Among 11 crystals of space group R-3, the search looks for a Debye temperature of 428.1 K, allowing 10.0 K. Each candidate is calculated separately with PET-OMat-S in UPET 0.3.1.

The candidates and their known mean atomic masses:

```json
[
  {"candidate": "MgNi4S6", "mean atomic mass (u)": 41},
  {"candidate": "Mg3FeS8", "mean atomic mass (u)": 32},
  {"candidate": "AlRuBi2O6", "mean atomic mass (u)": 64},
  {"candidate": "CaLi3MnP3", "mean atomic mass (u)": 26},
  {"candidate": "NbAg2BiO6", "mean atomic mass (u)": 61},
  {"candidate": "CaLi3MnAs3", "mean atomic mass (u)": 43},
  {"candidate": "CaPtB2O6", "mean atomic mass (u)": 35},
  {"candidate": "Pd4PtRuBi6", "mean atomic mass (u)": 165},
  {"candidate": "Co6Ir", "mean atomic mass (u)": 78},
  {"candidate": "Cr2Te3", "mean atomic mass (u)": 97},
  {"candidate": "Li2TaSbO6", "mean atomic mass (u)": 41}
]
```

The search is guided by earlier results for crystals of space group R-3, in which a higher mean atomic mass mostly came with a lower Debye temperature. The first candidate is CaLi3MnAs3. Its Debye temperature comes out as 296.4 K. Too low. A crystal with a lower mean atomic mass is chosen, CaLi3MnP3 (26 u), and gives 421.2 K. The crystal meets the criterion, so no further candidate is needed. Total: two runs.